Searching among crystals that contain cadmium for a crystal with a prescribed density of states near the Fermi level

The aim of this numerical experiment is to find, among 8 crystals that contain cadmium, one whose density of states near the Fermi level is 0.488 states/eV per atom within 0.010 states/eV per atom. The density of states near the Fermi level is calculated with PBEsol in PySCF 2.15.1, one candidate at a time. All calculations start from crystal structures that had been relaxed beforehand with r2SCAN. The following table lists the mean atomic mass of each candidate, which is already known.

| candidate | mean atomic mass (u) |
|---|---|
| CdSnSe2 (P4/mmm) | 97.27 |
| Cd3BiSbAs2 (P-6m2) | 116.83 |
| CdAg (CsCl type) | 110.14 |
| HgCdSe2 (P4/mmm) | 117.74 |
| HgCdTe2 (P4/mmm) | 142.05 |
| CdHgS2 (P4/mmm) | 94.28 |
| CdTe (rock salt) | 120.00 |
| Cd3BiAs2P (P-6m2) | 103.86 |

The choice of candidate follows a trend seen in earlier results for crystals that contain cadmium: where the mean atomic mass is higher, the density of states near the Fermi level is mostly higher as well. For CdAg, with which the search opens, the result is 0.249 states/eV per atom. The result is below the target, so we continue with HgCdTe2, a candidate with a higher mean atomic mass (142.05 u), and obtain 0.487 states/eV per atom. With this value inside the tolerance, the crystal sought has been found, and the search ends after two runs.